# Selecting among crystals that contain selenium by minimum direct gap

This memo describes a search among 11 crystals that contain selenium for a crystal whose minimum direct gap is 0.41 eV, within 0.05 eV. Each candidate is calculated in turn with rev-vdW-DF2 in Quantum ESPRESSO. From earlier calculations, the mean nearest-neighbour distance is already known for each candidate. The values are as follows.

| candidate | structure | mean nearest-neighbour distance (Å) |
|---|---|---|
| Ga4TeSe3 | P3m1 | 2.4924 |
| Al2Ga2Se3S | P3m1 | 2.4422 |
| Sn3Bi6Te11Se | Cm | 3.0816 |
| ZrSnSe2S2 | P3m1 | 2.6377 |
| Mo2TeSe3 | P3m1 | 2.5750 |
| WSe2 | P6_3/mmc | 2.5437 |
| Ge2SeS | P2_1/m | 2.4943 |
| BeSe | P-3m1 | 2.2342 |
| Pt2SeS3 | P3m1 | 2.4278 |
| WMo2Te4Se2 | P3m1 | 2.6671 |
| Mo4Se5S3 | Cm | 2.4616 |

Among crystals that contain selenium, a larger mean nearest-neighbour distance has mostly gone together with a smaller minimum direct gap in earlier results, and the search uses this to choose the next candidate. The search begins with Mo4Se5S3. Its minimum direct gap is 1.37 eV. The result is above the target. We therefore move to a crystal with a larger mean nearest-neighbour distance, namely ZrSnSe2S2 (2.6377 Å), which gives 0.85 eV. That is too high. A candidate with a larger mean nearest-neighbour distance is needed, so WMo2Te4Se2 (2.6671 Å) comes next and gives 0.57 eV. This is too high, so the next candidate has a larger mean nearest-neighbour distance: Sn3Bi6Te11Se, whose mean nearest-neighbour distance is 3.0816 Å. It gives 0.38 eV. The result lies within the tolerance, which makes this the crystal the search set out to find.